Which biaxial strain in the (100) plane gives MoSeS (C2/m) an effective hole mass of 0.943 mₑ, to within 0.010 mₑ? Runs with r2SCAN+D3(BJ) in GPAW settle the question. For this task, you pick your runs from -2, -1, 0, +1 and +2 % and from nothing else.

Run one uses 0 % and returns 0.841 mₑ. That is too low, and one run does not show which way to go, so the second run uses -1 %. It gives 0.902 mₑ.

Drawing a straight line through the last two results puts the target near -1.7 %. The run at -2 %, the nearest setting, gives 0.974 mₑ. None of the available settings works. The results for -2 % and -1 % enclose the target of 0.943 mₑ, and both lie outside the tolerance. Of the two, -2 % comes closest with 0.974 mₑ. A linear estimate places the target at about -1.6 %.